# Searching among crystals that contain platinum for a given maximum zone-centre phonon frequency without LO shift

Among 12 crystals that contain platinum, which one has a maximum zone-centre phonon frequency without LO shift equal to 438.54 cm⁻¹, to within 10.00 cm⁻¹? We answer this by calculating the maximum zone-centre phonon frequency without LO shift of candidates in turn, using PBEsol in GPAW 26.7.0.

Earlier calculations have provided the mean nearest-neighbour distance for every candidate. These are collected in the following table.

| candidate | mean nearest-neighbour distance (Å) |
|---|---|
| LiPtSi (half-Heusler) | 2.46 |
| LiGaAgPt (F-43m) | 2.68 |
| Ga2NiPt (P4/mmm) | 2.56 |
| Cs2PtS2 (Immm) | 2.81 |
| InTlPt (half-Heusler) | 2.80 |
| Zr2AgPt (P4/mmm) | 2.88 |
| Al2CoPt (Heusler) | 2.56 |
| Al2Pt (CdI2 type) | 2.61 |
| YPtSb (half-Heusler) | 2.82 |
| Ti2Pt2SiGe (R3m) | 2.53 |
| NbPtSi (half-Heusler) | 2.57 |
| Sr2PtSeO6 (C2/m) | 1.98 |

Earlier results for crystals that contain platinum show that those with a larger mean nearest-neighbour distance mostly have a lower maximum zone-centre phonon frequency without LO shift. We use this to guide the choice.

We begin with Al2Pt, and its maximum zone-centre phonon frequency without LO shift is found to be 384.44 cm⁻¹. The target has not been reached, and so the next choice is Ti2Pt2SiGe, with a smaller mean nearest-neighbour distance (2.53 Å). This gives 325.61 cm⁻¹. The result for Ti2Pt2SiGe moved away from the target, against the rule of thumb, so the mean nearest-neighbour distance is not all that counts. The search goes on. To bring the value up, we move to LiPtSi, whose mean nearest-neighbour distance of 2.46 Å is smaller. Its result is 434.87 cm⁻¹. So this is the crystal we were seeking, and no further candidates need be examined.